Finding the biaxial strain in the (100) plane at which SiO2 (rutile) reaches a wanted band gap

For SiO2 (rutile), we ask which biaxial strain in the (100) plane gives a band gap of 5.401 eV, with a tolerance of 0.040 eV, and answer it with LDA runs in GPAW 26.7.0. Runs can be performed at -1.6, -0.8, 0, +0.8 and +1.6 %, but not at any intermediate setting.

The first calculation, at 0 %, yields 5.580 eV.

That is above the target. A second run, at +1.6 %, gives 5.238 eV and shows the direction.

By a linear estimate the target lies near +0.84 %. The nearest setting we can use is +0.8 %, which gives 5.407 eV.

With 5.407 eV at +0.8 %, the target of 5.401 eV is reached. In all, three runs were needed.

Below is a summary of every run so far, listed in the order they were done.

```
strain (%)  band gap (eV)
0                   5.580
1.6                 5.238
0.8                 5.407
```